**Biaxial strain in the (001) plane required for a given mean nearest-neighbour distance in ZrHfW2Mo2 (Imm2)**

The biaxial strain in the (001) plane giving a mean nearest-neighbour distance of 2.8102 Å ± 0.0003 Å for ZrHfW2Mo2 (Imm2) is sought. Runs are made with PBEsol in GPAW. Runs are possible only at the following settings: 0, +0.75, +1.5 and +2.25 %.

Starting at +1.5 %, a value of 2.8044 Å is found. Below target. To learn the direction, 0 % is tried next: 2.8111 Å.

Bracketed by 0 % and +1.5 %, the target is next sought at +0.75 %: 2.8103 Å. This falls within the tolerance, so no further settings were tried. Interpolation between the runs puts the exact value of 2.8102 Å at about +0.763 %.